Using GLLB-SC in GPAW, we search for the pressure at which the minimum direct gap of SnO2 (rutile) comes to 3.555 eV, allowing a deviation of 0.040 eV. All structures enter these calculations after a prior relaxation with PBEsol. We can run the calculation only at 0, 4, 8 and 12 GPa.

At 0 GPa, the starting point, the calculation yields 3.023 eV. An extreme setting starts the search, and its result falls short of the target. This leaves candidates on one side only. Among them, 8 GPa comes next and gives 3.536 eV. With this value inside the tolerance, the search stops. It takes two runs in all.